**Finding the pressure for a target Fermi velocity in HfRh3 (Cu3Au type)**

We look for the pressure at which HfRh3 (Cu3Au type) has a Fermi velocity of 4.653 ×10⁵ m/s. A deviation of up to 0.020 ×10⁵ m/s is accepted. The calculations use PBEsol in GPAW. Runs can be carried out at 0, 5, 10, 15 and 20 GPa and at no other settings.

The first run is at 10 GPa. It gives 4.511 ×10⁵ m/s. This is too low. With one run, the right direction is unknown. The second run uses 20 GPa. Its result is 4.719 ×10⁵ m/s. Drawing a straight line through the last two results gives about 16.8 GPa for the target. The nearest setting available is 15 GPa. It yields 4.617 ×10⁵ m/s. Settings 15 GPa and 20 GPa sit next to each other in the range. Their results bracket the target of 4.653 ×10⁵ m/s. Yet both are outside the tolerance. We report 15 GPa as the closest, with 4.617 ×10⁵ m/s. A linear estimate between them gives about 16.8 GPa.